For BaMnSb2 (I4/mmm) I looked for the shear strain between [110] and [001] that gives a mean nearest-neighbour distance of 3.040 Å, accepting a deviation of up to 0.001 Å. The calculations were done with PBE in VASP 6.6.1. For this check, calculations are possible at 0, +1.8, +3.6 and +5.4 % only, and I cannot add intermediate settings.

My first setting was 0 %, which gives 3.065 Å. The first run was at the end of the setting range, and its value was too high. With only one direction left, I moved to +3.6 %, which gave 3.049 Å.

The straight line through the last two results meets the target at about +5.6 %. At +5.4 %, the closest setting, the result is 3.040 Å. This is close enough to the target of 3.040 Å, and the search ends after three runs.